The question is which of 14 point defects in crystals that contain selenium has a change in volume per atom of 0.98 %, within 0.10 %. The change in volume per atom is calculated with LDA in CP2K, one candidate at a time.

For each candidate, the distance to the site's neighbours is known from earlier calculations and appears in the following table.

| candidate | crystal structure | defect | mean distance to neighbours (Å) |
|---|---|---|---|
| AgSnSe2 | R-3m | 14.3% Ti | 2.60 |
| ZrSnSe3S | P3m1 | 16.7% Sb, +2.4% biaxial strain in the (0001) plane | 3.00 |
| ZrGeSeS3 | P3m1 | 8.33% P | 2.53 |
| Ti2TeSe2S | P-3m1 | 25% P | 2.38 |
| MoTeSe | Pmn2_1 | 12.5% As | 2.53 |
| MoSe2 | P6_3/mmc | Mg-doped, cell of 24 atoms | 2.59 |
| GaSe | R3m | Ge-doped, cell of 28 atoms | 2.51 |
| GaIn2SeS3 | P3m1 | Cd-doped, cell of 28 atoms | 2.67 |
| ZnGeSeC | I2_12_12_1 | 25% Ga, +3% biaxial strain in the (100) plane | 1.99 |
| AlAgSeS | R3m | Sb-doped, +3% biaxial strain in the (0001) plane, cell of 28 atoms | 2.68 |
| ZrSe3 | P2_1/m | 12.5% La | 2.99 |
| GeSn4Se5S5 | P3m1 | 25% Bi | 2.81 |
| Zn5CdTeSe5 | Cm | 20% Cu | 2.38 |
| Ga8Se7S | P3m1 | 14.3% As | 2.40 |

The choice is guided by earlier results for point defects in crystals that contain selenium: in these, a larger distance to the site's neighbours mostly comes with a larger change in volume per atom. First, AgSnSe2 with 14.3% Ti is calculated, giving a change in volume per atom of -1.16 %. A value that is too low calls for a larger distance to the site's neighbours, so ZrSe3 with 12.5% La, whose distance to the site's neighbours is 2.99 Å, is calculated next, giving 3.63 %. From a linear estimate, the target should correspond to a distance to the site's neighbours of about 2.77 Å. Next is GeSn4Se5S5 with 25% Bi, whose distance to the site's neighbours of 2.81 Å is nearest to that, giving 0.96 %. This is the crystal sought, and the search ends.